At which share of Sb replaced by Bi does Sb2TeSe2 (R3m) reach a lattice parameter c of 10.14 Å, within 0.01 Å? I worked this out with r2SCAN+D3(BJ) calculations in the unnamed code. The setup allows runs at 0, 25, 50, 75 and 100 %, but not at any other setting.

First I tried 100 % and got 10.29 Å. After the first result came back too high at an end of the range, the search could only go one way. 50 % was next in line and returned 10.22 Å.

Moving further in the same direction, to 25 %, gave 10.20 Å. Still short of the target after a step the right way, I tried 0 %, which gave 10.14 Å. This lands close enough to the target of 10.14 Å, and the search ended after four runs.